Finding the biaxial strain in the (0001) plane at which GaInP2 (P3m1) reaches a target minimum direct gap

At which biaxial strain in the (0001) plane does the minimum direct gap of GaInP2 (P3m1) reach 0.404 eV, within 0.010 eV? This question is answered by calculations with PBE+D3 in CP2K. Runs are available at -1.6, -0.8, 0, +0.8 and +1.6 % and at no other settings.

Starting at 0 %, the value comes out as 0.522 eV. This is too high. Since a single run does not show in which direction to proceed, a second run is made at +1.6 %. It gives 0.409 eV. With this value the target of 0.404 eV is met within the tolerance, and the search is finished.